# Screening films that contain titanium for a target density of states near the Fermi level

We sought, among 14 films that contain titanium, a crystal with a density of states near the Fermi level of 0.30 states/eV per atom to within 0.02 states/eV per atom. Candidates were calculated one after another with PBE using the unnamed plane-wave code.

As a starting point, the table below lists the mean nearest-neighbour distance of each candidate as obtained in earlier calculations.

```
candidate            crystal structure                    film  mean nearest-neighbour distance (Å)
Ti2NiIrGe2(100)                 Pmn2_1                   7.7 Å                                2.445
Ti5Cu2Si3(010)                       –  9 Å, Cu at the surface                                2.469
TiMoN2(11-20)                 P6_3/mmc                   4.3 Å                                2.012
ZrHfTiN3(010)                     Imm2                   6.7 Å                                2.163
Ti2AlN(11-20)                 P6_3/mmc                   4.5 Å                                2.181
TiRuO4(010)                       Cmmm                  13.3 Å                                1.920
TiCo2Hg(110)                   Heusler                   6.4 Å                                2.469
Ti3Ta3Cu2Ru4(10-10)              P-3m1                   7.6 Å                                2.557
TiAl2CoPt2(010)                   Amm2                   3.9 Å                                2.356
TiV3O8(010)                       Immm                   9.7 Å                                1.847
TiFeB2(100)                     Pmn2_1                   9.1 Å                                1.974
ZrTiC2(110)                     P4/mmm                  11.4 Å                                2.211
TiTaAlC(11-20)                   P-3m1                   6.2 Å                                2.230
Hf3Ti2N5(100)                     C2/m                   9.1 Å                                2.092
```

Among films that contain titanium, a larger mean nearest-neighbour distance has mostly been found together with a higher density of states near the Fermi level in earlier results, and the selection of candidates was guided accordingly.

1. The first candidate, Ti5Cu2Si3(010), gives a density of states near the Fermi level of 0.97 states/eV per atom.
2. To lower the result, we selected a crystal with a smaller mean nearest-neighbour distance: TiV3O8(010), at 1.847 Å. Its calculation yields 0.30 states/eV per atom.

This agrees with the target of 0.30 states/eV per atom within the tolerance, so this crystal is the one sought, identified after two runs.